Finding the biaxial strain in the (001) plane that gives Al3In2As4P (Imm2) a specified band gap

The task is to find the biaxial strain in the (001) plane at which the band gap of Al3In2As4P (Imm2) reaches 0.92 eV, within 0.01 eV. This is answered by calculations with PBEsol in VASP. Calculations can be carried out only at the following settings: 0, +1, +2 and +3 %.

The first run, at 0 %, gives 1.00 eV. The first run, at the extreme setting, gave a value that was too high, which leaves only one direction open. The run at +2 % comes next and yields 0.95 eV. Taking the last two runs and assuming a straight line, the target is expected near +3.2 %. The nearest possible setting is +3 %, and it gives 0.91 eV. This is within the tolerance, and the search ends here.